Picking, from crystals that contain strontium, a crystal with a chosen formation energy

Using the unnamed code and r2SCAN, the formation energy of 11 crystals that contain strontium is calculated candidate by candidate until one reaches -1.0541 eV/atom within 0.1000 eV/atom. For each candidate, the mean nearest-neighbour distance from earlier calculations is listed here.

| candidate | structure | mean nearest-neighbour distance (Å) |
|---|---|---|
| BaSrO4 | I422 | 1.91 |
| SrMgSi | P-6m2 | 2.92 |
| SrCa5Nb2O8 | I4/mmm | 2.33 |
| Sr2MgPd2 | C2/c | 2.92 |
| Sr2NiCuSb2 | P-6m2 | 2.83 |
| Sr4VAlO8 | C2/m | 2.07 |
| BaSrCa2Nb2O9 | P-3m1 | 2.10 |
| Sr2Ni2S5O | Amm2 | 2.30 |
| Ba2Sr2RuMoO8 | Amm2 | 2.16 |
| SrZrAl2O6 | R32 | 1.96 |
| BaSrNi2S6 | P-3m1 | 2.47 |

Among crystals that contain strontium, earlier results show that the formation energy is mostly higher where the mean nearest-neighbour distance is larger. This rule guides the search.

1. A first calculation on SrMgSi returns -0.3200 eV/atom.
2. To bring the result down, the search picks a crystal with a smaller mean nearest-neighbour distance: Sr2NiCuSb2 (2.83 Å). It gives -0.7765 eV/atom.
3. Too high, then. Next is BaSrNi2S6, whose mean nearest-neighbour distance of 2.47 Å is smaller, and it yields -1.0819 eV/atom.

Since this crystal meets the target, the search is complete after three runs.